Identifying a crystal with a given electron affinity among films with (100) faces

The aim was to find, among 11 films with (100) faces, a crystal whose electron affinity equals 2.956 eV to within 0.100 eV. Each candidate was calculated in turn using WC in SIESTA 5.4.2. The band gap of each candidate, as obtained in earlier calculations, appears in the table below.

| candidate | crystal structure | film | band gap (eV) |
|---|---|---|---|
| LiCuO2(100) | C2/m | 5.0 Å | 0.2 |
| LiAg2Br3(100) | Cmmm | 8.4 Å | 1.1 |
| Zn3Hg3H2F10(100) | – | 10 Å, H at the surface | 0.6 |
| GeSnO4(100) | Cmmm | 9.7 Å | 0.3 |
| AlIn2N3(100) | – | 10 Å, In at the surface | 0.9 |
| NaZnSb(100) | P4/nmm | 8.8 Å | 0.3 |
| Mg5ZnO6(100) | – | 13 Å, Mg at the surface | 3.4 |
| Y2Si3N4O3(100) | P-42_1m | 11.5 Å | 1.6 |
| GaIn2P3(100) | I-4m2 | 8.1 Å | 1.2 |
| Zn3Hg3Cl2F10(100) | – | 10 Å, Cl at the surface | 0.6 |
| AlGaInN3(100) | – | 10 Å, Ga at the surface | 1.1 |

The selection relied on a trend seen in earlier results for films with (100) faces, in which a larger band gap usually accompanies a smaller electron affinity.

The first candidate, AlIn2N3(100), gave an electron affinity of 4.317 eV.

Since the value was too high, Y2Si3N4O3(100) was calculated next, its band gap of 1.6 eV being larger. The result was 2.856 eV.

This crystal thus satisfies the target of 2.956 eV and concludes the search.